For Ge (P6_3/mmc), the mean nearest-neighbour distance should reach 2.4397 Å, within 0.0007 Å. The shear strain between [0001] and [11-20] needed is found with Tersoff in LAMMPS 22 Jul 2025. The choice is limited to 0, +1.5, +3 and +4.5 %, since runs are possible only there.

A first run at 0 % yields 2.4496 Å. At the first setting, which lies at one end of those available, the value is too high. It follows that the next candidate is +3 %. This run gives 2.4399 Å. That is close enough to 2.4397 Å. The search needed two runs in all.